Searching crystals of space group R3m that contain oxygen for a wanted formation energy

The question here is which of 12 crystals of space group R3m that contain oxygen reaches a formation energy of −2.0577 eV/atom, give or take 0.0600 eV/atom. We calculated the formation energy one candidate at a time, using rev-vdW-DF2 in VASP 6.6.1. Earlier calculations give us the volume per atom of each candidate, listed in the following table.

\begin{tabular}{lr}
\hline
candidate & volume per atom (Å³) \\
\hline
Sb2TeO2 & 20.14 \\
ZnGeO3 & 11.88 \\
ZnSnO3 & 12.09 \\
PbTiO3 & 12.47 \\
MgSiO3 & 11.22 \\
ZnSiO3 & 10.63 \\
Bi2TeO2 & 21.56 \\
Bi2SeO2 & 20.13 \\
SnPbCO & 19.18 \\
TaPb3PO8 & 15.04 \\
Bi4Te3O3 & 24.31 \\
LiPO3 & 15.60 \\
\hline
\end{tabular}

For crystals of space group R3m that contain oxygen, a larger volume per atom usually goes along with a higher formation energy, based on earlier results. This helped us choose the next candidate.

For PbTiO3, our first candidate, we get a formation energy of −2.5447 eV/atom. The result is too low. LiPO3, with a volume per atom of 15.60 Å³, is a candidate with a larger volume per atom, and it gives −2.0836 eV/atom. This crystal fits the target of −2.0577 eV/atom, and the search ends after two runs.